You wanted to know what share of Al replaced by Ga brings the lattice parameter a of AlIn3As4 (R3m) to 7.4516 Å, give or take 0.0020 Å. I ran MACE-MPA-0 calculations in MACE 0.3.16 to find out. I should mention that I'm limited to 0, 33.3, 66.7 and 100 %, and runs at any other setting aren't possible.

Starting at 33.3 %, I obtained 7.4470 Å. That is below the target. To see which way the value moves, a second run was needed, and at 0 % it gave 7.4352 Å. That step went the wrong way, so the next run was at 66.7 %, on the other side. It gave 7.4573 Å. None of the available settings gets within the tolerance. The target of 7.4516 Å sits between the results for 33.3 % and 66.7 %, adjacent settings, and the better of them is 33.3 % with 7.4470 Å. A linear interpolation suggests the target would be reached at about 48 %.